I want to know at which pressure the density of GaP (wurtzite) reaches 4.29 g/cm³, within 0.01 g/cm³. I answer this with PBEsol+D4 calculations in the unnamed code. The available runs cover 0, 0.5, 1, 1.5 and 2 GPa and nothing in between.

At 1.5 GPa the result is 4.32 g/cm³. With the value too high, I used what is known from physics: pressure raises the density. That pointed me to 1 GPa, and the run gave 4.29 g/cm³. That is within the tolerance, so I ended the search here after two runs.